Calculations with PBE in Quantum ESPRESSO are used to find the pressure that gives LiAu2Sb2 (I4/mmm) a mean nearest-neighbour distance of 2.953 Å, with a tolerance of 0.002 Å. Runs are available at 0, 0.5, 1, 1.5 and 2 GPa and at no intermediate or further settings.

The run at 2 GPa is the first and gives 2.920 Å. It is known that pressure usually brings the atoms closer together. With the current value too low, this points to 1 GPa as the next setting. The run gave 2.936 Å. A linear estimate based on the last two runs gives −0.06 GPa. This is rounded to the nearest available setting, 0 GPa, which gives 2.953 Å. This is sufficiently close to the target of 2.953 Å, so the search ends after three runs.